Locating a wanted band gap among crystals of space group R3m

The search covers 11 crystals of space group R3m and seeks a band gap of 1.02 eV, within 0.20 eV, using r2SCAN in the unnamed code for one candidate after another. The geometries rest on a prior relaxation with PBEsol, a different method from the one used for the values.

The candidates and their known mean atomic masses are as follows.

```
candidate  mean atomic mass (u)
Si2C3                      18.4
Ga4InAs5                   76.8
Ge2SnN4                    45.7
GaIn6P7                    69.7
YbTlSeS                   122.1
Zn4Se3S                    66.3
LaYO2F2                    49.6
CoPt3Sn4                  139.9
ZrHfCN                     73.9
Ca2BrF3                    36.2
In5As3N2                   82.7
```

Earlier results for crystals of space group R3m show that those with a higher mean atomic mass mostly have a smaller band gap. This guides the choice of candidates.

1. The first candidate is ZrHfCN. Its band gap is 0.00 eV.
2. The result falls short of the target. The search moves to a lower mean atomic mass and takes LaYO2F2 (49.6 u), which gives 5.00 eV.
3. The last two results, joined by a straight line, point to a mean atomic mass of about 68.9 u. GaIn6P7 (69.7 u) lies nearest and gives 0.90 eV.

This crystal is the one the search looks for, so the search stops here.